A target electron affinity among films that contain titanium

Which of 11 films that contain titanium reaches an electron affinity of 4.5 eV, within 0.1 eV? To answer this, the electron affinity is computed with PBE in CP2K for one candidate at a time.

The table below lists the band gap of each candidate, as known from earlier calculations.

| candidate | crystal structure | film | band gap (eV) |
|---|---|---|---|
| TiO2(110) | C2/m | 10.7 Å | 2.77 |
| LaTiTaO6(11-20) | P312 | 10.5 Å | 2.85 |
| ZrTi3O8(010) | Cmmm | 10.0 Å | 1.46 |
| Sr2TiSnO6(100) | I4/m | 5.7 Å | 2.91 |
| LuTiClO3(100) | C2/m | 14.3 Å | 1.27 |
| SrCaTi2O6(100) | – | 8 Å, O at the surface | 2.40 |
| K2TiF6(10-10) | P-3m1 | 5.0 Å | 4.66 |
| TiSiO4(010) | Pmn2_1 | 9.0 Å | 2.80 |
| Sr2ZrTiO6(100) | I4/m | 11.4 Å | 2.93 |
| TiGeO4(010) | Cmmm | 13.0 Å | 1.27 |
| Ti2N2O(010) | Cc | 10.3 Å | 1.62 |

For films that contain titanium, a larger band gap has mostly been found together with a smaller electron affinity in earlier results. The search uses this to decide which candidate to calculate next.

The search starts with LaTiTaO6(11-20), and the calculation gives 3.9 eV.

With the last result too low, TiO2(110) is chosen next for its smaller band gap of 2.77 eV. Its calculation gives 4.5 eV.

The result matches the target of 4.5 eV within the tolerance, so the search stops with this crystal.